### Solution: the biaxial strain in the (110) plane needed for a given minimum direct gap of Bi2SeO2 (I4/mmm)

At which biaxial strain in the (110) plane does the minimum direct gap of Bi2SeO2 (I4/mmm) reach 2.14 eV, within 0.02 eV? Calculations with HSE06@PBE in GPAW 26.7.0 answer this. The crystal structures were relaxed beforehand with PBEsol. Only the settings 0, +1.2, +2.4 and +3.6 % are available for the runs, so the answer has to be one of these.

Starting at 0 %, we obtain 2.24 eV.

Next comes +1.2 %, which gives 2.13 eV. It is chosen because the first run, made at the extreme setting, gave a value that was too high, so only settings on the opposite side are left to try.

The search is therefore complete after two runs, with the result within the tolerance.

Interpolated between the runs, the value would equal 2.14 eV at about +1.09 %.